For Zr3ZnCu2 (Fd-3m), I searched for the pressure that sets its mean nearest-neighbour distance to 2.675 Å, within 0.004 Å, using PET-MAD-S 1.6 in UPET. Only the following settings could be computed: 0, 3, 6 and 9 GPa.

The first calculation, at 0 GPa, comes out at 2.706 Å. So far the value was too high. It is well established that pressure usually brings the atoms closer together, so the next setting to try was 3 GPa, and it gave 2.683 Å. The last step helped but was not enough. Going on to 6 GPa, I obtained 2.661 Å. So the target of 2.675 Å cannot be hit with the settings on offer. It lies between the results for the neighbours 3 GPa and 6 GPa, neither within the tolerance. The best of the two is 3 GPa, with 2.683 Å. If the value changed in a straight line between them, it would reach the target at about 4.1 GPa.

I have gathered all of these runs in the table that follows, listed in the order I ran them.

| pressure (GPa) | mean nearest-neighbour distance (Å) |
|---|---|
| 0 | 2.706 |
| 3 | 2.683 |
| 6 | 2.661 |